The aim of this part was to find the biaxial strain in its plane at which the mean nearest-neighbour distance of SnSeS (single layer) reached 2.6709 Å, within 0.0030 Å. To answer this, calculations were run with PBEsol in SIESTA 5.4.2. Runs were possible only at the settings 0, +1.2, +2.4 and +4.8 %, so the calculations were limited to these values.

The search began at 0 %, with a result of 2.6503 Å.

At this point the value was too low. From physics, stretching a crystal usually moves its atoms apart. Following this, +1.2 % was run next and gave 2.6632 Å.

From a straight line through the two most recent runs, the target lay at about +1.9 %. The next run was made at +2.4 %, the nearest available setting, and gave 2.6761 Å.

Although the target of 2.6709 Å fell between the results of +1.2 % and +2.4 %, neither of these neighbouring settings came within the tolerance, so the search found no setting. The nearest result was 2.6761 Å, obtained with +2.4 %. Linear interpolation placed the target at roughly +1.9 %.